# Strain along [0001] under uniaxial stress as a route to a target mean nearest-neighbour distance in Cs2HF (R-3m)

At which strain along [0001] under uniaxial stress does the mean nearest-neighbour distance of Cs2HF (R-3m) reach 3.1169 Å, within 0.0010 Å? Calculations with PBE in GPAW answer this. The available settings are -1.2, 0, +1.2 and +2.4 %, and no others can be run.

The search starts at 0 %. The result is 3.1086 Å. So far the result is too low. It is known that stretching a crystal usually moves its atoms apart. This points to +1.2 % as the next setting, which gives 3.1135 Å. Drawing a straight line through the last two results puts the target near +2.0 %. The next run is at +2.4 %, the nearest setting available, and gives 3.1188 Å. The target of 3.1169 Å lies between the results for +1.2 % and +2.4 %, which are neighbouring settings. Neither result is within the tolerance. The closer one is +2.4 %, with 3.1188 Å. A straight line between the two results reaches the target at about +2.0 %.